At what biaxial strain in the (110) plane does the band gap of SrF2 (fluorite) come to 10.250 eV, within 0.005 eV? To answer this, we ran calculations with G0W0@PBE in ABINIT 10.8.3 at a sequence of settings. Structural relaxation had already been carried out with PBEsol before these values were calculated. Our runs are restricted to -1.2, 0, +1.2 and +2.4 %, which means any answer must come from among these points.

Our starting point was 0 %, where the calculation gave 10.238 eV. That was lower than wanted, but one run could not show which way to go, so we probed at +1.2 % as well and found 10.142 eV. The direction turned out to be wrong, so the following run went the other way, to -1.2 %, where we found 10.265 eV. The search ended without a setting that meets the tolerance. The target of 10.250 eV lies between the results for the neighbouring settings -1.2 % and 0 %, but neither comes close enough, and the nearer of the two is 0 % with 10.238 eV. A straight line between the two results reaches the target at about -0.5 %.